## Search over biaxial strain in its plane for a target ionisation energy of InClO (single layer)

Target: ionisation energy of InClO (single layer) equal to 8.838 eV (tolerance 0.008 eV). Varied: biaxial strain in its plane. Method: HSE06, VASP. All structures had been relaxed beforehand using PBE. Calculations are available only at -1.2, 0, +1.2 and +2.4 %.

Run 1: 0 %, result 8.731 eV. Below target, direction unknown. Next run at +1.2 %: 8.785 eV. From the last two points, a straight line predicts the target at about +2.4 %. Running at +2.4 %, the nearest available value, gives 8.840 eV. This is within the tolerance, and the search ends.